The aim of this part of the work was to locate the biaxial strain in the (001) plane for which the effective electron mass of BiFeO3 (P4mm) equals 1.82 mₑ within a tolerance of 0.02 mₑ. The calculations were carried out with rev-vdW-DF2 in VASP 6.6.1. Since runs are possible only at -0.8, 0, +0.8 and +1.6 %, the answer is restricted to these values.

We began at 0 %, where the calculation yields 1.72 mₑ.

The result lies below the target. Because one run alone does not indicate the direction of change, we carried out a second calculation at +0.8 %, which yields 1.83 mₑ.

The result is thus within the tolerance, and the search concluded after two runs in total.

Interpolation between the existing runs indicates that exactly 1.82 mₑ corresponds to a setting of about +0.727 %.